Here I determine, with PBEsol calculations in VASP, the biaxial strain in its plane at which V2NiO6 (single layer) has an effective hole mass of 2.393 mₑ within 0.010 mₑ. Only the settings 0, +0.5, +1 and +1.5 % can be calculated here.

The run at 0 % comes first and gives 2.685 mₑ.

At the extreme setting used first, the computed value is too high. The remaining settings lie on a single side, and +0.5 % is taken next. It gives 2.557 mₑ.

A linear estimate from the last two runs puts the target near +1.14 %, so I run at +1 %, the closest available setting. It gives 2.483 mₑ.

A linear estimate gives about +1.61 %. The nearest setting to that is +1.5 %, where the result is 2.389 mₑ.

With 2.389 mₑ at +1.5 %, the search ends after four runs.